For HfAlPd2 (Heusler), we search for the pressure at which the lattice parameter a equals 6.20 Å within 0.01 Å. All runs use PBEsol in CP2K 2026.2. Only 0, 4, 8 and 16 GPa are available as settings for the runs.

The search begins at 0 GPa, which gives 6.37 Å. We know that pressure usually shortens the lattice parameters. With the current value too high, this points to 8 GPa, which yields 6.28 Å. The last two runs, joined by a straight line, reach the target near 15.1 GPa. The run at 16 GPa, the nearest setting, returns 6.20 Å. We accept this result, since it falls within the tolerance around the target 6.20 Å. The search ends after three runs.

The table lists every run described above, in the order in which we make them.

```
pressure (GPa)  a (Å)
0                6.37
8                6.28
16               6.20
```